For ZnHgSe2 (R3m), which thickness of a film with (11-20) faces gives a minimum direct gap of 1.67 eV within 0.04 eV? Calculations with PBEsol in VASP 6.6.1 decide. Runs can be made only at 4.1, 6.2, 8.3 and 10.4 Å.

The first run is at 10.4 Å and gives 0.86 eV. Since the first run already sat at an end of the range and came out too low, every remaining candidate lies on one side of it. Next: 8.3 Å. Result: 1.07 eV.

The last step went the right way but not far enough, so 4.1 Å, further on, is next. It gives 1.66 eV. The target is 1.67 eV, and this result is within the tolerance. Total: three runs.

The runs, in order of execution:

```
thickness (Å)  minimum direct gap (eV)
10.4                              0.86
8.3                               1.07
4.1                               1.66
```